# Target formation energy of LaNi5 (P6/mmm): scan over share of Ni replaced by Cu

Calculations with PBEsol in GPAW were run for LaNi5 (P6/mmm) to find the share of Ni replaced by Cu giving a formation energy of -0.26 eV/atom, within 0.01 eV/atom. Calculations were possible only at 0, 40, 60, 80 and 100 %, so the search was restricted to these settings.

A first run was made at 80 %. It gave -0.18 eV/atom. The value was above the target. Since a single run gave no direction, we tried 100 % next, which gave -0.14 eV/atom. From the last two runs, a linear estimate placed the target near 40 %. We used the closest available setting, 40 %, and obtained -0.24 eV/atom. The result improved but still missed the target, so the search moved further, to 0 %, giving -0.26 eV/atom. With this result inside the tolerance, the search was complete after four runs.